Using LAMMPS 22 Jul 2025 with MEAM, we search for the biaxial strain in the (001) plane at which the volume per atom of Fe4Co3Ni (Cmmm) equals 11.473 Å³, allowing 0.010 Å³. Runs can be performed at -1.5, -1, -0.5 and 0 %, but not at any intermediate setting.

We start at -1.5 %, which gives 11.394 Å³.

The value we have is too low, and stretching a crystal usually gives it more volume. This places the next run at -0.5 %, which returns 11.546 Å³.

Drawing a straight line through the latest two points puts the target near -0.98 %. At -1 %, the closest setting, the result is 11.470 Å³.

The result falls within the tolerance, and no further runs are needed.